Finding the pressure that gives Mg3ZnO4 (P4/mmm) a wanted mean nearest-neighbour distance

At which pressure does the mean nearest-neighbour distance of Mg3ZnO4 (P4/mmm) reach 2.098 Å, within 0.004 Å? This is answered with PET-OMat-S calculations in UPET. The calculations are limited to 0, 5, 10 and 20 GPa, and no other settings are possible.

The first run, at 0 GPa, gives 2.127 Å. Current value: too high. Because pressure usually brings the atoms closer together, the search moves toward 10 GPa. Result: 2.087 Å. A straight line through the last two runs reaches the target at about 7.3 GPa. The nearest available setting is 5 GPa, which gives 2.106 Å. Result: no setting found. Between 5 GPa and 10 GPa there is no further setting to try, and the target 2.098 Å lies between their results without either being within the tolerance. Closest: 5 GPa, 2.106 Å. Estimated crossing by a straight line: about 7.1 GPa.